The target is a work function of 3.956 eV, within 0.090 eV. The candidates are 15 films that contain cadmium. Each is calculated in turn with PBEsol in VASP 6.6.1.

The mean nearest-neighbour distances below are taken from earlier calculations, one per candidate.

| candidate | crystal structure | film | mean nearest-neighbour distance (Å) |
|---|---|---|---|
| Hf4CdPt(100) | C2/m | 16.9 Å | 2.87 |
| Li10Cd5Ag3Au2(100) | – | 11 Å, Au at the surface | 2.72 |
| Al4Cd(10-11) | R-3m | 7.5 Å | 2.73 |
| CdSnTe2(11-20) | R-3m | 6.5 Å | 2.91 |
| NaMgCd6(0001) | – | 10 Å, Na at the surface | 3.05 |
| MgCdSe2(11-20) | R-3m | 5.9 Å | 2.70 |
| NaCd(010) | Pmmn | 5.2 Å | 3.08 |
| MgCd3(0001) | P6_3/mmc | 10.0 Å | 3.06 |
| MgCd3O4(010) | Amm2 | 4.3 Å | 2.05 |
| CdPdO3(010) | Cc | 7.1 Å | 1.96 |
| LiCdAg2(110) | Heusler | 9.1 Å | 2.77 |
| SrCaCd2(110) | – | 11 Å, Ca at the surface | 3.25 |
| Cd2SnTeSe2(11-20) | P-3m1 | 8.3 Å | 2.71 |
| CdSnP2(11-20) | R3m | 6.2 Å | 2.48 |
| CdAuSn2(10-10) | – | 12 Å, Sn at the surface | 2.79 |

The choice rests on earlier results for films that contain cadmium. There, a larger mean nearest-neighbour distance mostly comes with a smaller work function.

We start with MgCdSe2(11-20). The result is 4.605 eV.

Too high. The next candidate needs a larger mean nearest-neighbour distance. We take CdSnTe2(11-20), at 2.91 Å. The result is 4.571 eV.

This is too high. So a crystal with a larger mean nearest-neighbour distance comes next. That is SrCaCd2(110), with a mean nearest-neighbour distance of 3.25 Å. It gives 3.041 eV.

The linear estimate from the last two results is a mean nearest-neighbour distance of about 3.05 Å. The closest remaining candidate is NaMgCd6(0001), with 3.05 Å. Its result is 3.300 eV.

Final step: no candidate qualifies. The results so far call for a mean nearest-neighbour distance between 2.91 Å and 3.05 Å. The search rule points to the same range. None of the candidates not yet tried lies there. Of all four runs, the closest result was 4.571 eV, for CdSnTe2(11-20).